# Finding the biaxial strain in the (100) plane that brings Ti4CN3 (Cmmm) to a chosen in-plane stress

We look for the biaxial strain in the (100) plane that brings the in-plane stress of Ti4CN3 (Cmmm) to -6.0 GPa, within 0.6 GPa, using PBE calculations in Quantum ESPRESSO 7.5. Only the settings -1, -0.5, +0.5 and +1 % are available for calculation.

The first run, at +1 %, gives 5.6 GPa.

The value so far is too high. Since more stretching needs more tensile stress, the next run moves to +0.5 %, which gives 2.8 GPa.

Fitting a straight line to the last two runs, we expect the target at about -1.07 %. The run at -1 %, the nearest setting, returns -6.1 GPa.

That is within the tolerance, so the search stops here.